# Selection by maximum zone-centre phonon frequency without LO shift among crystals of space group C2/m

Among 12 crystals of space group C2/m, one with a maximum zone-centre phonon frequency without LO shift of 205.0 cm⁻¹, within 20.0 cm⁻¹, is sought. Candidates are calculated one at a time with PET-OMat-S in UPET.

The mean atomic mass of each candidate is already known:

| candidate | mean atomic mass (u) |
|---|---|
| W2MoSi6 | 70.24 |
| SrLaPd4As4 | 95.19 |
| YSc8Ga2BiN12 | 40.21 |
| Fe2Co2Ni | 57.65 |
| TiO2 | 26.62 |
| CoCuAu2 | 129.10 |
| Cu3Ru | 72.93 |
| Ni5Pd2 | 72.33 |
| CaScGa8 | 64.28 |
| HfNb2WO8 | 56.34 |
| YSc6GaN8 | 33.78 |
| Ca2Ti2MnO8 | 27.60 |

Among crystals of space group C2/m, those with a higher mean atomic mass have mostly had a lower maximum zone-centre phonon frequency without LO shift in earlier results, and the choice of candidates follows this.

W2MoSi6 comes first and gives 430.8 cm⁻¹. To bring the value down, SrLaPd4As4 with a higher mean atomic mass (95.19 u) is calculated next: 214.4 cm⁻¹. After two runs, SrLaPd4As4 meets the target with 214.4 cm⁻¹.